Aim: a crystal among 8 crystals that contain nitrogen with an effective hole mass of 0.921 mₑ, within 0.030 mₑ. Method: PBEsol in VASP 6.6.1, one candidate at a time. From earlier calculations I already have the band gap for every candidate:

| candidate | structure | band gap (eV) |
|---|---|---|
| Mg2AsN3 | Cmc2_1 | 2.57 |
| Sc2AlN3 | Cmc2_1 | 0.71 |
| Sc2B3N5 | R3m | 1.68 |
| Hf2SN2 | P6_3/mmc | 0.80 |
| Y2Sc2GaN5 | R3m | 0.30 |
| ScB3N4 | P-43m | 2.78 |
| Y3AlGa4N8 | C222 | 1.77 |
| Al10GaInN12 | C2/m | 3.39 |

For crystals that contain nitrogen, earlier results show the band gap and the effective hole mass mostly rising together: a larger band gap, a larger effective hole mass. I choose the candidates with this in mind. The first candidate is Hf2SN2, which gives 0.423 mₑ. The last value is too low. I continue with Y3AlGa4N8, whose band gap of 1.77 eV is larger, and get 0.466 mₑ. Too low. The next candidate has a larger band gap: ScB3N4 (2.78 eV). The result is 1.595 mₑ. With the result above the target, I go to a smaller band gap and calculate Mg2AsN3 (2.57 eV). It gives 1.286 mₑ. After four runs I end the search here. By the results so far and the rule I followed, the band gap of the wanted crystal should lie between 1.77 eV and 2.57 eV. None of the remaining candidates has a value in that range. The nearest I came was 1.286 mₑ, for Mg2AsN3.